A crystal with a set transverse speed of sound among crystals of space group P-43m

Search among 15 crystals of space group P-43m for a transverse speed of sound of 3.638 km/s within 0.100 km/s, calculating one candidate at a time with r2SCAN in the unnamed plane-wave code.

Earlier calculations give the volume per atom of each candidate:

| candidate | volume per atom (Å³) |
|---|---|
| Ge7C | 19.8 |
| Si3As4 | 21.6 |
| Li4Zn4AsP3 | 15.9 |
| Ge5Sn3 | 27.3 |
| Ge3As4 | 23.3 |
| Sc4Pd3PtSb4 | 21.3 |
| B4PN3 | 7.3 |
| V4Fe4Bi3Sb | 16.7 |
| Si3Sn5 | 29.1 |
| La4Pt4Bi3Sb | 27.5 |
| Zr3TiNi4Ge4 | 16.3 |
| GePb4C3 | 21.8 |
| Al3InN4 | 11.6 |
| La4Pt4BiSb3 | 26.9 |
| FeCu3S4 | 18.9 |

Earlier results for crystals of space group P-43m show that those with a larger volume per atom mostly have a lower transverse speed of sound. This guides the choice.

First candidate: Al3InN4, transverse speed of sound 4.818 km/s. To bring the result down, Li4Zn4AsP3 was tried, having a larger volume per atom of 15.9 Å³. It gives 3.696 km/s. This crystal meets the target of 3.638 km/s within tolerance. Search ends.